# A crystal with a chosen longitudinal speed of sound among crystals of space group F-43m

Which of these 11 crystals of space group F-43m comes to a longitudinal speed of sound of 7.21 km/s, within 0.10 km/s? Each is calculated in turn with PBE using GPAW. The table lists the mean nearest-neighbour distance of every candidate, taken from earlier calculations.

```
candidate	mean nearest-neighbour distance (Å)
CsKSnCl6	2.75
Hf5SiN8	2.02
YZnAlPd	2.87
ZnIn4HgS8	2.54
LiAl5S8	2.34
KNaGeF6	2.01
MgZnIn4O8	2.09
SnSiO4	1.68
MgZnAl4O8	1.94
Y4MgZnSe8	2.65
SiPbO4	1.70
```

The choice of candidate follows a pattern seen earlier for crystals of space group F-43m. Where the mean nearest-neighbour distance is larger, the longitudinal speed of sound is mostly lower. For MgZnIn4O8, calculated first, the result is 5.90 km/s. Too low. The next candidate should have a smaller mean nearest-neighbour distance, so we take SnSiO4 (1.68 Å). Its result is 7.26 km/s. This crystal is therefore the one sought, and the search ends after two runs.